For FeS2 (Pnnm), the biaxial strain in the (001) plane that gives a density of 4.749 g/cm³ within 0.010 g/cm³ is determined with PBE, using Quantum ESPRESSO 7.5. Runs are restricted to -1, 0, +1 and +2 %.

The search is started at 0 %, where 4.902 g/cm³ is obtained. The value obtained so far is too high. Since stretching a crystal usually lowers its density, +1 % was run next, and 4.825 g/cm³ was obtained. The last two runs, joined by a straight line, point to about +2.0 %. The nearest setting that can be used is +2 %, where 4.754 g/cm³ is found. With this, 4.749 g/cm³ is reached within the tolerance, and no further setting is tried.

A complete list of the runs, in the order in which they were carried out, is given below.

```json
[
  {"strain (%)": 0, "density (g/cm³)": 4.902},
  {"strain (%)": 1, "density (g/cm³)": 4.825},
  {"strain (%)": 2, "density (g/cm³)": 4.754}
]
```